Using VASP with G0W0@PBE, we screen 12 crystals that contain lead one by one for a minimum direct gap of 0.634 eV within 0.060 eV. The underlying crystal structures were obtained by relaxation with PBEsol. For guidance, the mean atomic mass of each candidate is listed:

```
candidate           mean atomic mass (u)
ZrTiPb2O6 (Pmm2)                   64.95
HfTiPb2S6 (Amm2)                   83.31
BaPbS2 (R-3m)                     102.16
ZnPbSe2 (P-4m2)                   107.63
PbSe (rock salt)                  143.09
Si5PbC6 (P31m)                     34.97
ZnPbTe2 (P-4m2)                   131.94
SrTi2PbO6 (P4/mmm)                 48.65
TlPbI2Cl (P4/mmm)                 140.17
CaTi2PbO6 (P4/mmm)                 43.90
MgPbSeS (R3m)                      85.63
Si3PbC4 (Pmm2)                     42.44
```

Among crystals that contain lead, a higher mean atomic mass has mostly gone with a smaller minimum direct gap in earlier results, and this guides the search. First, Si3PbC4 is calculated: 1.746 eV. Since the value lies above the target, we turn to MgPbSeS, whose mean atomic mass is higher at 85.63 u. It gives 1.720 eV. To lower the result, the next candidate has a higher mean atomic mass: ZnPbTe2 at 131.94 u, yielding 1.748 eV. The result of ZnPbTe2 moved away from the target, against the rule of thumb, so the mean atomic mass is not all that counts. The search continues. To lower the result, the next candidate has a higher mean atomic mass: PbSe at 143.09 u, yielding 0.606 eV. This crystal is the one sought, and the search ends.